To find the biaxial strain in the (100) plane at which TiSi2O6 (C222) attains a minimum direct gap of 4.45 eV, within 0.02 eV, we performed a series of LDA calculations with Quantum ESPRESSO. Since runs are possible only at -2.4, -1.2, 0, +1.2 and +2.4 %, the answer is restricted to these values.

The search started from +1.2 %, which gives a value of 4.20 eV.

As this falls short of the target and the direction of the dependence was not yet known, we made a second run at -1.2 % and obtained 4.46 eV.

This value lies within the tolerance, so the search was complete after two runs.